Target: an extinction coefficient at 589 nm of 2.2 for SiSbTe3 (R-3), within 0.1. Variable: share of Te replaced by S. Method: rev-vdW-DF2 in VASP. Runs are possible only at the following settings: 0, 33.3, 83.3 and 100 %.

The first run, at 100 %, gives 0.8. The first run used the outermost setting and gave a value that is too low. Only settings on one side remain, so the next run uses 33.3 %. It gives 2.3. That lies within the tolerance, so no further run is needed. Total: two runs. Between the runs, the interpolated setting for exactly 2.2 is about 37.7 %.